# The biaxial strain in the (001) plane that gives YS (rock salt) a chosen basal-plane phonon-limited resistivity at 300 K

The task is to find the biaxial strain in the (001) plane that brings the basal-plane phonon-limited resistivity at 300 K of YS (rock salt) to 20 μΩ cm, within 1 μΩ cm. Each run uses r2SCAN in the unnamed code. Runs are possible at -1.6, -0.8, +0.8 and +1.6 % only.

The initial setting is +0.8 %, and the result is 30 μΩ cm. The result lies above the target. A second run at -0.8 % shows the direction and gives 23 μΩ cm. The last two runs, joined by a straight line, point to about -1.49 %. The search takes -1.6 %, the nearest available, and obtains 20 μΩ cm. This lies within the tolerance, so the search stops here.